Using the unnamed code and r2SCAN+D3(BJ), the elastic constant C11 of 11 crystals that contain niobium is calculated candidate by candidate until one reaches 114.15 GPa within 20.00 GPa. For each candidate, the mean nearest-neighbour distance from earlier calculations is listed here.

| candidate | structure | mean nearest-neighbour distance (Å) |
|---|---|---|
| TiNbPC | P4/mmm | 2.34 |
| TaNbC2 | P4/mmm | 2.22 |
| NbMoS4 | P-6m2 | 2.44 |
| NaNbO3 | R-3 | 1.98 |
| TiNbCN | P4/mmm | 2.16 |
| Sr3LiNbO6 | R-3c | 2.15 |
| NbTeSe | P-3m1 | 2.68 |
| NbSe2 | P6_3/mmc | 2.60 |
| NbS2 | P6_3/mmc | 2.47 |
| NbTe2 | P6_3/mmc | 2.80 |
| TiNbAsC | P4/mmm | 2.39 |

Earlier results for crystals that contain niobium show that those with a larger mean nearest-neighbour distance mostly have a lower elastic constant C11. This guides the choice of the next candidate. A first calculation on TiNbAsC returns 359.53 GPa. Too high, then. Next is NbTeSe, whose mean nearest-neighbour distance of 2.68 Å is larger, and it yields 116.89 GPa. This is the crystal we were looking for, so the search ends.